We search among 9 crystals of three elements for one with a band gap of 7.62 eV within 0.10 eV, computing one candidate at a time with GLLB-SC in GPAW. The crystal structures stem from an earlier relaxation with HSE06.

For each candidate we already know the mean atomic mass, given below:

| candidate | mean atomic mass (u) |
|---|---|
| Si3Ge3N8 (C2) | 29.6 |
| BiVO4 (I4_1/amd) | 54.0 |
| TiSnO4 (I-4m2) | 38.4 |
| CaTiO3 (I4/mcm) | 27.2 |
| Na2CO3 (P6_3/mmc) | 17.7 |
| MgPbP2 (I-42d) | 73.4 |
| AlWO4 (C2/m) | 45.8 |
| B4AsP3 (I-42m) | 26.4 |
| ZnSiAs2 (I-42d) | 60.8 |

Among crystals of three elements, a higher mean atomic mass has mostly gone together with a smaller band gap in earlier results, and the search makes use of this.

For MgPbP2, the first candidate, we obtain a band gap of 1.27 eV.

This is too low, so we take a crystal with a lower mean atomic mass next: Na2CO3, whose mean atomic mass is 17.7 u. It gives 7.61 eV.

The value meets the target of 7.62 eV within the tolerance, so this crystal is the one we want.